Screening crystals of two elements for a specified transverse speed of sound

Among 9 crystals of two elements, a crystal is sought with a transverse speed of sound of 3.299 km/s, within a tolerance of 0.040 km/s. The transverse speed of sound of each candidate is calculated in turn with MACE-MPA-0, using MACE.

The mean atomic mass of each candidate, already known, is listed in the following table.

| candidate | structure | mean atomic mass (u) |
|---|---|---|
| ScNi3 | Cu3Au type | 55.26 |
| Nb2Re | Fmmm | 124.01 |
| PdAs2 | C2/c | 85.42 |
| Si9Ge5 | R3m | 43.99 |
| WMo | CsCl type | 139.90 |
| Ni3Ge | Cu3Au type | 62.18 |
| FeRh | CsCl type | 79.38 |
| HfN | rock salt | 96.25 |
| Cd3Pd | Cu3Au type | 110.91 |

For crystals of two elements, earlier results suggest that a higher mean atomic mass usually accompanies a lower transverse speed of sound, and the candidates are chosen with this in mind. The first candidate is Cd3Pd, for which the transverse speed of sound comes out as 1.559 km/s. This result is too low, so a crystal with a lower mean atomic mass is taken next: ScNi3, with a mean atomic mass of 55.26 u. It gives 3.163 km/s. A straight line through the preceding two results meets the target at a mean atomic mass of approximately 50.54 u. The candidate closest to this is Si9Ge5, with 43.99 u, and it yields 3.660 km/s. On the basis of the results obtained so far and the criterion that guided the search, the desired crystal would be expected to have a mean atomic mass between 43.99 u and 55.26 u. None of the remaining candidates falls within this interval, and the search therefore ends without a match. The closest result was that of ScNi3, at 3.163 km/s.